Pressure needed for a given lattice parameter a in AgCNO (P2_1/m)

Target: a lattice parameter a of 3.21 Å ± 0.01 Å for AgCNO (P2_1/m). Setting varied: pressure. Method: r2SCAN+D3(BJ), run in VASP 6.6.1. The accessible settings are limited to 0, 1.5, 3 and 4.5 GPa.

A first run at 4.5 GPa yields 3.11 Å. The result so far is too low. As pressure usually shortens the lattice parameters, the search moves to 3 GPa, which yields 3.16 Å.

A straight line through the last two runs reaches the target at about 1.5 GPa. The nearest available setting is 1.5 GPa, which gives 3.21 Å. That is within the tolerance. The search stops here, after three runs.

In order, the runs were as follows.

<table>
<tr><th>pressure (GPa)</th><th>a (Å)</th></tr>
<tr><td>4.5</td><td>3.11</td></tr>
<tr><td>3</td><td>3.16</td></tr>
<tr><td>1.5</td><td>3.21</td></tr>
</table>